The density of Ba2SrZr2SnO9 (P3m1) is to be brought to 6.586 g/cm³ (tolerance 0.030 g/cm³) by varying the pressure. Each run uses PET-OMat-S+D3(BJ) in UPET. Settings that can be run are limited to 0, 4, 8, 12 and 16 GPa.

Run 1, at 0 GPa, gives 6.157 g/cm³. The value is too low. Pressure raises the density, so the search moves to 8 GPa, which gives 6.454 g/cm³. From a linear estimate through the last two points, the target lies at about 11.6 GPa. The nearest setting available is 12 GPa, which gives 6.588 g/cm³. That meets the target 6.586 g/cm³ within tolerance. Search stopped after three runs.